### Finding one of the crystals that contain niobium with the wanted Debye temperature

We set out to find which of 14 crystals that contain niobium has a Debye temperature of 301 K, within 20 K, calculating the Debye temperature with PET-MAD-S 1.6 in UPET for one candidate at a time.

Previous calculations provide the volume per atom for all candidates, which are summarised in the table that follows.

| candidate | structure | volume per atom (Å³) |
|---|---|---|
| NbVN2 | P3m1 | 11.82 |
| Nb3W2 | Fmmm | 17.26 |
| TaNbVN3 | P-6m2 | 10.13 |
| HfNbSi | P3m1 | 18.98 |
| Ta4NbC5 | R-3m | 11.14 |
| Ti3NbAl2N2 | P3m1 | 13.38 |
| NbCu5 | P6_322 | 12.72 |
| NbMo3C2N2 | P3m1 | 10.49 |
| TiTaNb2 | Heusler | 17.90 |
| ZrTaNb4N6 | Cm | 11.15 |
| Nb2Mo2Si7Ge | P4mm | 14.07 |
| TiNbSi4 | F222 | 14.21 |
| NbPb2 | P6_222 | 23.19 |
| Ta3Nb3Al2 | Pmm2 | 17.46 |

Earlier results for crystals that contain niobium show that those with a larger volume per atom mostly have a lower Debye temperature, and this was used to guide the choice of candidates.

The first candidate was TiNbSi4, whose Debye temperature came out as 683 K. That was higher than wanted, so the search continued with NbPb2, which has a larger volume per atom at 23.19 Å³. Its result was 231 K. As that fell short of the target, HfNbSi followed, a crystal with a smaller volume per atom (18.98 Å³), and it gave 288 K. With this result the sought crystal had been found, and no further candidates were examined.